**Pressure and the volume per atom of Na6CS (Pmmm)**

PBEsol calculations in SIESTA 5.4.2 locate the pressure that gives Na6CS (Pmmm) a volume per atom of 26.61 Å³, within 0.20 Å³. The available runs cover 0, 1.5, 3 and 4.5 GPa and no settings in between.

The first run, at 3 GPa, gives 23.52 Å³.

The current result is too low, and pressure lowers the volume per atom. The search therefore tries 0 GPa next and obtains 26.48 Å³.

That meets the target of 26.61 Å³ within the tolerance, and the search stops.